The target is a longitudinal speed of sound of 3.981 km/s for Sr (fcc), within 0.050 km/s. The setting to vary is share of Sr replaced by Ca. Each run uses MACE-MPA-0 in MACE 0.3.16. The settings at which a calculation may be performed are restricted to 12.5, 62.5, 75 and 100 %.

The first result is 3.420 km/s. It comes from the run at 62.5 %. Too low so far. One point cannot show the trend. The next run is at 75 %, and it gives 3.611 km/s. Draw a straight line through the last two results. It meets the target near 99 %. The closest setting is 100 %, which gives 3.996 km/s. The target is 3.981 km/s, and this is within the tolerance. We stop here.

The table shows each run in turn. The first row is the first run made.

| share replaced (%) | longitudinal speed of sound (km/s) |
|---|---|
| 62.5 | 3.420 |
| 75 | 3.611 |
| 100 | 3.996 |